At which pressure does the band gap of Mg3CdO4 (Pm-3m) come to 1.20 eV, within 0.01 eV? Calculations with LDA in SIESTA 5.4.2 give the answer. Results can be looked up for the settings 0, 1.5, 3, 4.5 and 6 GPa, but not for any intermediate setting.

We start at 0 GPa, which gives 1.17 eV.

With the first run at the edge of the range and its value too low, there is just one direction left. We continue with 1.5 GPa and obtain 1.20 eV.

This meets the target within the tolerance. In total the search took two runs.